## Which of the crystals of three elements has the desired maximum zone-centre phonon frequency without LO shift?

Calculations with MACE-MPA-0 in MACE are used to identify which of 11 crystals of three elements reaches a maximum zone-centre phonon frequency without LO shift of 325.29 cm⁻¹, within 10.00 cm⁻¹. The candidates are treated one at a time. Previous calculations have established the bulk modulus of all the candidates, which are summarised in the table below.

| candidate | bulk modulus (GPa) |
|---|---|
| NbV4N5 (R-3m) | 273 |
| CoAuSn2 (P-3m1) | 98 |
| Al2CoCu2 (Imm2) | 123 |
| Zn3Te2Se (P-3m1) | 55 |
| TiAl4Mo (P2/c) | 149 |
| Lu3GaN4 (Pm-3m) | 192 |
| MgCu3O4 (P-43m) | 121 |
| Co3Ni2Pd5 (Cmmm) | 177 |
| FeNiB (Amm2) | 225 |
| ErNbO2 (R-3m) | 260 |
| TiFePd6 (P4/mmm) | 175 |

In crystals of three elements, as earlier calculations show, a higher bulk modulus mostly coincides with a higher maximum zone-centre phonon frequency without LO shift. The search takes this tendency as its guide. The first candidate is FeNiB, whose maximum zone-centre phonon frequency without LO shift comes out as 514.69 cm⁻¹. With the value above the target, Al2CoCu2 is chosen for its lower bulk modulus of 123 GPa. Its result is 320.66 cm⁻¹. This crystal is therefore the one sought, and the search ends here.